The question is which of 9 crystals of two elements has a maximum zone-centre phonon frequency without LO shift of 1171 cm⁻¹, to within 20 cm⁻¹. We answer it with PBE calculations in SIESTA 5.4.2, one candidate at a time. We collect the volume per atom of the candidates, taken from earlier calculations, in the following table.

```
candidate    structure  volume per atom (Å³)
In3Ag           P4/mmm                24.529
TiAg3       Cu3Au type                18.201
SiPb3           P6_3mc                37.737
NbMo2             Fmmm                16.555
LuH2          fluorite                10.495
Au2Pb      cubic Laves                22.072
Cu2Au      cubic Laves                13.892
CdCu             Fd-3m                16.157
RhO2            rutile                10.664
```

We rely on earlier results for crystals of two elements, in which a larger volume per atom mostly accompanies a lower maximum zone-centre phonon frequency without LO shift, to select among the candidates.

Starting with Cu2Au, we find a maximum zone-centre phonon frequency without LO shift of 336 cm⁻¹.

To bring the value up, we select LuH2, whose volume per atom of 10.495 Å³ is smaller, and obtain 1183 cm⁻¹.

This crystal is the one sought, and the search ends.